## Selection by mean nearest-neighbour distance from crystals of space group Fmm2 that contain oxygen

This section searches 12 crystals of space group Fmm2 that contain oxygen for a mean nearest-neighbour distance of 1.5172 Å ± 0.0400 Å. Calculations use PBEsol in VASP, one candidate at a time. Each candidate is listed with its known mean atomic mass.

```
candidate	mean atomic mass (u)
Li4CuAgAu2O4	55
MgZnO2	30
Ca12BiSb3P2O3	55
BaZrHfSnO6	62
Ca12Bi2Sb3PO3	64
Ba3Ti2O7	52
Lu3GeN3O2	75
Si3CO8	19
HfSi2SnO8	40
WMoO5	51
Y3GeN3O2	46
ZrSi3O8	25
```

In earlier results for crystals of space group Fmm2 that contain oxygen, mean atomic mass and mean nearest-neighbour distance mostly rise together: a higher mean atomic mass means a larger mean nearest-neighbour distance. This informs which candidate is tried.

1. First calculated: BaZrHfSnO6, with a mean nearest-neighbour distance of 2.1523 Å.
2. Since the value is above the target, ZrSi3O8 is chosen for its lower mean atomic mass (25 u). Result: 1.6446 Å.
3. The value is too high. Si3CO8, whose mean atomic mass is lower at 19 u, is calculated next and gives 1.5071 Å.

This crystal fits the search, which ends after three runs.